Finding the pressure that gives a target lattice parameter c for HfPbSO2 (P4/mmm)

Question: at what pressure does the lattice parameter c of HfPbSO2 (P4/mmm) reach 5.1447 Å, within 0.0100 Å? I answered this with PBE calculations in VASP. The setting can only take the values 0, 3, 6, 9 and 12 GPa.

A first run at 0 GPa yields 5.1876 Å. The value so far is too high. Since pressure usually shortens the lattice parameters, the next setting to try is 3 GPa, which gives 5.1166 Å. The search ends without a setting inside the tolerance. 5.1447 Å lies between the results of the neighbouring settings 0 GPa and 3 GPa. Of the two, 3 GPa is closer, with 5.1166 Å. Drawing a straight line between both results gives about 1.8 GPa at the target.